Locating a chosen band gap within crystals of four elements

This section describes how I searched 14 crystals of four elements for a band gap of 0.425 eV (within 0.100 eV), computing the band gap for each candidate in turn with LAK in VASP 6.6.1. All calculations used structures that had previously been relaxed with PBE.

I used the already known mean atomic masses of the candidates, collected in the following table.

```
candidate	mean atomic mass (u)
MnFeSb2O6 (Cm)	45.0
InAuTeS (R3m)	117.9
Li4H3ClO3 (P2_1/m)	10.4
GaIn2Tl2Sb5 (Imm2)	131.7
Ti2SnPb3O9 (Pm)	65.3
Li4Tl2SeC (R-3m)	65.9
ZrTiPb2O6 (I4mm)	64.9
Ga4SbAs2N (Pm)	70.6
Al5B2As5P2 (R3m)	42.4
TaPb2BiO6 (I4/m)	90.0
BaCaTi2O6 (P4/mmm)	36.9
ScTiTaO6 (P4_2nm)	41.1
ZnCdSeS (R3m)	72.2
Mn2NiAuSb2 (R3m)	101.5
```

To choose among the candidates, I relied on earlier results for crystals of four elements: in these, the band gap is mostly smaller where the mean atomic mass is higher.

The first candidate is MnFeSb2O6, whose band gap comes out as 0.000 eV. Because this is too low, I picked BaCaTi2O6 next, with a lower mean atomic mass (36.9 u). The calculation yields 2.361 eV. Linearly, the last two results suggest a mean atomic mass of roughly 43.5 u. The nearest remaining candidate, Al5B2As5P2 (42.4 u), gives 0.900 eV. Based on the results so far and the rule that guided the search, the crystal I was looking for should have a mean atomic mass between 42.4 u and 45.0 u. None of the candidates I had not yet tried falls in that range, so I ended the search after three runs. The closest result was that of MnFeSb2O6, with 0.000 eV.